Goal: the biaxial strain in the (0001) plane at which the mean nearest-neighbour distance of TiMn2 (P6_3/mmc) reaches 2.4882 Å, within 0.0020 Å. Calculations with MACE-MPA-0 in MACE 0.3.16 answer this. The available settings are limited to -2.4, -1.2, 0, +1.2 and +2.4 %.

The first result, at -1.2 %, is 2.4542 Å. The value so far is too low. Since stretching a crystal usually moves its atoms apart, the next run used 0 %, which gave 2.4760 Å.

By a straight line through the last two points, the target lies near +0.7 %. At +1.2 %, the closest available, the result is 2.4813 Å. The last two runs, joined by a straight line, point to about +2.8 %. The nearest setting available is +2.4 %, which gives 2.4874 Å. The target, 2.4882 Å, is met within tolerance. Search complete.